Screening crystals that contain lanthanum by formation energy

Here we go through 12 crystals that contain lanthanum, calculating the formation energy of one at a time with MACE-MPA-0 in MACE, until one reaches -0.43 eV/atom within 0.10 eV/atom. Here are the mean nearest-neighbour distances of the candidates, from calculations done before.

<table>
<tr><th>candidate</th><th>mean nearest-neighbour distance (Å)</th></tr>
<tr><td>LaYS3 (P3m1)</td><td>2.8014</td></tr>
<tr><td>LaNiPd4 (Cmmm)</td><td>2.6947</td></tr>
<tr><td>NaLaBiI (P4/mmm)</td><td>3.2805</td></tr>
<tr><td>KLaNb2O6 (P4/mmm)</td><td>2.1913</td></tr>
<tr><td>LaNiPtSi2 (I4mm)</td><td>2.5258</td></tr>
<tr><td>La3Y3TaNbSe14 (P1)</td><td>2.7014</td></tr>
<tr><td>La2TiPbO6 (I4/m)</td><td>2.1025</td></tr>
<tr><td>NaLaHf2O6 (P4/mmm)</td><td>2.2103</td></tr>
<tr><td>K2La2BiSb (Imm2)</td><td>3.3647</td></tr>
<tr><td>CaLaMg4 (F-43m)</td><td>3.2883</td></tr>
<tr><td>LaTiAl2O6 (I-42m)</td><td>1.9803</td></tr>
<tr><td>LaScTa2O8 (I-4)</td><td>1.9714</td></tr>
</table>

Among crystals that contain lanthanum, a larger mean nearest-neighbour distance has in earlier results mostly gone with a higher formation energy, and we use this to pick the next candidate.

1. We start with LaTiAl2O6, which gives -3.09 eV/atom.
2. This is too low, so we go to a crystal with a larger mean nearest-neighbour distance: NaLaBiI, whose mean nearest-neighbour distance is 3.2805 Å. It gives -1.09 eV/atom.
3. Since the value is too low, we move to K2La2BiSb, which has a larger mean nearest-neighbour distance (3.3647 Å). The result is -0.47 eV/atom.

This is the crystal we were after, which ends the search after three runs.